This section describes a search for the share of Cu replaced by Zn at which the calculated distance to the site's neighbours of CuBS2 (I-42d) equals 2.292 Å within 0.001 Å. All runs used PBEsol as implemented in the unnamed code. Runs are available at 0, 6.25, 10 and 25 % and at no other settings.

We began at 25 %, which yields 2.298 Å.

Since the first run was made at an extreme setting and the value obtained was too high, the remaining settings all lie on one side. Of these, 6.25 % is the next, and it gives 2.292 Å. With the target of 2.292 Å now matched within the tolerance, the search ends after two runs.